We want to find the strain along [010] under uniaxial stress at which Si5Ge3 (Cmm2) has a transverse strain of -0.196 %, give or take 0.040 %. To find it, we run MACE-MPA-0 calculations in MACE. The available settings are limited to -1.6, -0.8, +0.8 and +1.6 %.

The first run, at -1.6 %, gives 0.394 %.

Our current value is too high, and a crystal that is stretched in one direction usually shrinks across it. The search therefore moves to -0.8 %, which gives 0.197 %.

From a straight line through the previous two runs, the estimate is about +0.80 %. The next run is at +0.8 %, as near to it as we can get, giving -0.194 %.

This is close enough to the target, and no further runs are needed.